The aim here is to find the share of P replaced by As at which In2SbP (P3m1) has a density of 5.292 g/cm³, give or take 0.010 g/cm³, using calculations with PBE in VASP 6.6.1. Any answer has to come from a short list, since runs are available at 0, 25, 50, 75 and 100 % and nowhere in between.

A first calculation at 50 % comes out at 5.219 g/cm³.

The result lies below the target. To learn which way to move, we need a second point, so the next run is at 100 %. It comes out at 5.354 g/cm³.

A linear estimate from the last two runs points to roughly 77 %, so the next run is at 75 %, the nearest available, giving 5.288 g/cm³.

This falls within the tolerance of the target, and the search ends after three runs.